A search of films with (100) faces that contain nickel for a given net spin moment per atom

The task is to find, among 9 films with (100) faces that contain nickel, one with a net spin moment per atom of 1.30 μB ± 0.03 μB. Candidates are calculated one after another with PBE in FLEUR.

The density of states near the Fermi level of each candidate is known from earlier calculations and is listed in the table below.

| candidate | crystal structure | film | DOS within 0.2 eV of the Fermi level (states/eV per atom) |
|---|---|---|---|
| NiPdPt2(100) | – | 9 Å, Ni at the surface | 1.8 |
| Ni3Pd2(100) | C2/m | 11.2 Å | 1.6 |
| NiPt(100) | C2/m | 17.4 Å | 1.5 |
| CoNi3Pt2(100) | C2/m | 6.4 Å | 1.4 |
| FeNi(100) | P4/nmm | 7.5 Å | 1.1 |
| CoNi3PdPt(100) | – | 13 Å, Pd at the surface | 1.4 |
| CoNi3PtRu(100) | – | 13 Å, Ru at the surface | 1.4 |
| AlCoNi3Pt(100) | – | 13 Å, Al at the surface | 1.1 |
| FeNi3(100) | I4/mmm | 3.5 Å | 1.2 |

Among films with (100) faces that contain nickel, a higher density of states near the Fermi level has mostly gone together with a smaller net spin moment per atom in earlier results. The search uses this as a guide.

1. Candidate 1 is CoNi3Pt2(100), giving 0.84 μB.
2. The value is too low, so the search turns to a lower density of states near the Fermi level: FeNi(100), at 1.1 states/eV per atom, gives 1.67 μB.
3. The straight line through the two latest results reaches the target at a density of states near the Fermi level near 1.2 states/eV per atom, so FeNi3(100), at 1.2 states/eV per atom the nearest remaining choice, is calculated next. It gives 1.29 μB.

This crystal is the one that was looked for, so the search ends here.